Finding the thickness of a film with (10-10) faces that gives CdSe (wurtzite) a chosen band gap

In this search, the setting that changes is the thickness of a film with (10-10) faces, and the goal is a band gap of 1.83 eV for CdSe (wurtzite), within 0.04 eV. All runs use HSE06@PBE in GPAW 26.7.0. The crystal structures used here had been relaxed beforehand with a different method, PBE. Only the following settings can be computed: 3.8, 7.6, 11.4 and 15.2 Å.

We begin at 15.2 Å, which gives 1.71 eV. The first run already used a setting at one end of the available range, and its result came out too low. That leaves only settings on one side to try, so the next run uses 7.6 Å. It gives 2.05 eV.

The target is now enclosed by the results at 7.6 Å and 15.2 Å. The next step is 11.4 Å, between them, which yields 1.84 eV. With this, the target of 1.83 eV is met within the tolerance, and no further runs are needed.

A summary of all these runs, in the order in which they were made, is given in the table.

| thickness (Å) | band gap (eV) |
|---|---|
| 15.2 | 1.71 |
| 7.6 | 2.05 |
| 11.4 | 1.84 |